## Selecting from point defects in crystals that contain tungsten by defect formation energy

Which of 13 point defects in crystals that contain tungsten has a defect formation energy of 5.918 eV, to within 0.200 eV? We calculate the defect formation energy with PET-OMat-S+D3(BJ) in UPET, one candidate at a time.

Earlier calculations give the following values of maximum shift of a host atom for the candidates.

| candidate | crystal structure | defect | max. shift of a host atom (Å) |
|---|---|---|---|
| WMo3Se2S6 | P-6m2 | Mo vacancy (site 1 of 2), cell of 35 atoms | 0.10 |
| WS2 | P6_3/mmc | S vacancy, cell of 23 atoms | 0.04 |
| WMoTeSe3 | P3m1 | Se vacancy (site 2 of 3), cell of 23 atoms | 0.05 |
| W4Se3S5 | P3m1 | Se vacancy (site 3 of 3), cell of 35 atoms | 0.07 |
| W2Se3S | P3m1 | Se-on-W antisite (next to 6 Se), cell of 24 atoms | 0.17 |
| W2MoTeS5 | Cm | S vacancy (site 2 of 5), cell of 26 atoms | 0.07 |
| W2Mo2Se3S5 | P3m1 | Mo vacancy (site 2 of 2), cell of 35 atoms | 0.16 |
| WMoSe2S2 | P-6m2 | Mo-on-W antisite, cell of 24 atoms | 0.01 |
| W2SeS3 | P3m1 | S-on-W antisite (next to 6 S), cell of 24 atoms | 0.12 |
| WMoSe4 | P-6m2 | W-on-Mo antisite, cell of 24 atoms | 0.01 |
| W3MoS8 | Imm2 | S vacancy (site 4 of 4), cell of 23 atoms | 0.04 |
| W4TeS7 | P3m1 | W vacancy (site 3 of 4), cell of 35 atoms | 0.21 |
| WMoTe2S2 | Pmn2_1 | Te-on-W antisite, cell of 24 atoms | 0.59 |

Earlier results for point defects in crystals that contain tungsten show that those with a larger maximum shift of a host atom mostly have a higher defect formation energy. This guides the choice of the next candidate.

The search begins with the S vacancy in W3MoS8, which gives 3.525 eV.

To bring the value up, we pick the W vacancy in W4TeS7, whose maximum shift of a host atom of 0.21 Å is larger. This yields 5.880 eV.

That matches 5.918 eV within the tolerance, so this crystal is the one sought, found after two runs.